At which strain along [1-100] under uniaxial stress does the volume per atom of YAlO3 (R32) come to 11.373 Å³, within 0.006 Å³? We answer this with r2SCAN calculations in the unnamed plane-wave code. The search is limited to the settings -1.2, 0, +1.2 and +2.4 %.

The first run is at +2.4 %. It gives 11.455 Å³. The value so far is too high. We know that stretching a crystal usually gives it more volume. The next setting is therefore 0 %. It gives 11.369 Å³.

The target of 11.373 Å³ is met within the tolerance. The search stops here. For exactly 11.373 Å³, interpolation gives a setting of about +0.11 %.